The maximum atomic spin moment of HfTiN2 (P-6m2) as a function of biaxial strain in the (10-10) plane

The aim is the biaxial strain in the (10-10) plane that brings the maximum atomic spin moment of HfTiN2 (P-6m2) to 0.32 μB within 0.01 μB. The calculations use PBEsol in GPAW 26.7.0. Calculations are available only at -3, -2, -1 and 0 %.

We begin at 0 %, which gives 0.34 μB.
The first run sat at the edge of the available settings and exceeded the target. The search therefore moved inward to -2 %, where the result was 0.28 μB.
The linear estimate from the last two runs places the target near -0.7 %. We run at -1 %, the closest available setting, and obtain 0.32 μB.
The target of 0.32 μB is thus met within the tolerance, and the search stops here.